### Matching a wanted density within a set of crystals of four elements

Which of 9 crystals of four elements has a density of 9.12 g/cm³, within 0.20 g/cm³? We calculate the density one candidate at a time with PBEsol in the unnamed code. Here are the candidates with their known mean atomic masses:

| candidate | mean atomic mass (u) |
|---|---|
| TaWMoAs3 (P3m1) | 114 |
| Cs2LiGaF6 (P-3m1) | 46 |
| ZrNbCN (P3m1) | 53 |
| Cs2PtH3F3 (Fmm2) | 58 |
| Al3GaIn2As6 (P3m1) | 69 |
| KYPdO3 (Imm2) | 47 |
| MgTi2Se2S2 (C2/m) | 49 |
| HfTi2WO8 (Pmm2) | 49 |
| CdWPb2O6 (Imm2) | 81 |

Among crystals of four elements, a higher mean atomic mass has mostly gone with a higher density in earlier results, and this guides which candidate we try. The calculation for Al3GaIn2As6, our first candidate, gives a density of 4.69 g/cm³. Because the result is too low, TaWMoAs3 is calculated next. Its mean atomic mass of 114 u is higher, and it yields 11.69 g/cm³. The value is above the target. A lower mean atomic mass is therefore sought, and CdWPb2O6 (81 u) is calculated next, giving 9.11 g/cm³. This crystal meets the target, and the search ends after three runs.